Identifying a crystal with the target transverse speed of sound among crystals that contain strontium

To find a transverse speed of sound of 3.64 km/s within 0.06 km/s among 9 crystals that contain strontium, candidates are calculated one at a time with SevenNet-l3i5 in SevenNet. The mean atomic mass of each candidate is already known:

| candidate | mean atomic mass (u) |
|---|---|
| SrMgGe (half-Heusler) | 62 |
| Sr2HfSnO6 (P4/m) | 57 |
| Sr2HfPbO6 (P4/mmm) | 66 |
| Sr4MgCdSi4O14 (P-4) | 34 |
| Sr4Sb2O (I4/mmm) | 87 |
| Sr6GaBiO2 (P4/mmm) | 84 |
| RbSrFe4As4 (C2/m) | 70 |
| Sr3MgNb2O9 (P-3m1) | 41 |
| SrHfCu10 (P6/mmm) | 75 |

Among crystals that contain strontium, a higher mean atomic mass has mostly gone with a lower transverse speed of sound in earlier results. The choice is guided by this.

First, Sr4Sb2O is calculated, giving 1.99 km/s.

Being too low, the result calls for a lower mean atomic mass. Sr2HfSnO6, with 57 u, gives 3.63 km/s.

The search therefore ends here, with this crystal as the one sought.